Tuning the lattice parameter a of GaP (zinc blende) by share of P replaced by Bi

Target: a lattice parameter a of 5.48 Å (within 0.01 Å) for GaP (zinc blende). The share of P replaced by Bi is varied and each setting is calculated with HISS+SOC in the unnamed code. The entries for this crystal cover 0, 3.7, 6.25 and 12.5 % and no other settings.

A first calculation at 12.5 % yields 5.53 Å. A value above the target at the end of the range leaves only one direction open. The run with 6.25 % comes next and gives 5.48 Å. This satisfies the tolerance. No more settings are tried.